Screening crystals with the fluorite structure for a set value of minimum direct gap

Which of 9 crystals with the fluorite structure has a minimum direct gap of 9.04 eV, within 0.10 eV? We calculate the minimum direct gap for one candidate at a time, with HSE06 in VASP 6.6.1. Structures come from an earlier relaxation with PBE. Known mean atomic masses of the candidates:

| candidate | mean atomic mass (u) |
|---|---|
| MgF2 | 21 |
| SrF2 | 42 |
| HfO2 | 70 |
| PbF2 | 82 |
| ZnF2 | 34 |
| BaF2 | 58 |
| ZrO2 | 41 |
| CeO2 | 57 |
| CaF2 | 26 |

In earlier results for crystals with the fluorite structure, the minimum direct gap is mostly smaller where the mean atomic mass is higher. This is used to pick candidates.

ZrO2 comes first and gives 5.35 eV. Below target. The next candidate, MgF2, has a lower mean atomic mass of 21 u and gives 9.06 eV. That matches the target of 9.04 eV, so this crystal is the one sought. The search ends after two runs.